# Tuning the mean nearest-neighbour distance of La3InN (Pm-3m) by biaxial strain in the (001) plane

For La3InN (Pm-3m), the question is which biaxial strain in the (001) plane gives a mean nearest-neighbour distance of 2.7448 Å within 0.0020 Å. Each run is a PBEsol calculation in VASP. The answer is limited to the computed settings, which are -1.2, 0, +1.2 and +2.4 %.

A first calculation at 0 % yields 2.7416 Å.

The value so far is too low. Since stretching a crystal usually moves its atoms apart, the next run uses +1.2 %, which gives 2.7499 Å. Neither 0 % nor +1.2 %, two neighbouring settings, gives a result within the tolerance, although the target of 2.7448 Å lies between them. Setting 0 % is closer, with 2.7416 Å. The target would be reached at about +0.5 % on a straight line between the two.